Find the share of Hf replaced by Zr for which the volume per atom of HfNbN2 (P-6m2) is 11.195 Å³, to within 0.010 Å³. The volume per atom comes from PET-MAD-S 1.6 calculations in UPET. The available settings are 0, 25, 50, 75 and 100 %. There are no runs at any other setting.

Starting point: 0 %, which gives 11.055 Å³. We started at one end of the settings and landed too low. So the search continues on the only side left, with 25 %, giving 11.125 Å³.

A linear estimate from the last two runs gives about 50 %. The closest available setting is 50 %, and it gives 11.191 Å³. This lies within the tolerance of the target, and the search is done.